One candidate at a time, the mean nearest-neighbour distance of 14 crystals of four elements is calculated with r2SCAN+rVV10 in the unnamed plane-wave code until one comes to 1.132 Å within 0.030 Å. The table gives the known mean atomic mass for every candidate.

```
candidate           mean atomic mass (u)
GaCu2Ag4Sn (Amm2)                  93.38
H5C5N3O (P-1)                       8.79
LaZnPO (P4/nmm)                    62.82
Al2GaAs2P (Cm)                     50.75
NbMoSe3S (Pmm2)                    76.30
ZrTiPb2O6 (P4/mmm)                 64.95
Sc2TaBiO8 (I-4)                    50.65
KGe2BiO6 (I-42m)                   48.93
Al3GaAs2P2 (R3m)                   45.31
Sr2TiSnO6 (Fm-3m)                  43.78
BaCaNCl (R3m)                      56.72
GaInSeS2 (Cmc2_1)                  65.53
PtSn2Se3S3 (Cm)                    85.07
Re4Te3Se3S2 (P3m1)                119.06
```

In crystals of four elements, as earlier results show, a larger mean nearest-neighbour distance mostly accompanies a higher mean atomic mass. The search uses this as a guide.

Candidate one is KGe2BiO6: 2.023 Å.

That is too high. The next candidate has a lower mean atomic mass: Sr2TiSnO6 (43.78 u), which gives 2.125 Å.

The rule of thumb fails for Sr2TiSnO6, whose result lies further from the target. The mean atomic mass is not the only factor. The search goes on. As the value is above the target, H5C5N3O is chosen next for its lower mean atomic mass of 8.79 u. It yields 1.146 Å.

The result is close enough to the target, and the search among crystals stops here.